**Setting the volume per atom of ZnO (zinc blende) by varying the share of Zn replaced by Mg**

To find out at which share of Zn replaced by Mg the volume per atom of ZnO (zinc blende) equals 11.870 Å³ to within 0.020 Å³, a series of rigid-ion Morse calculations was run in LAMMPS 22 Jul 2025. Only the settings 0, 25, 50, 75 and 100 % were available for the runs.

The search begins at 25 %, where the result is 11.767 Å³.

This value is lower than the target, and to find out which way to go a second run was made at 50 %, which gives 11.883 Å³.

This value is sufficiently close to the target, and so no further runs were needed.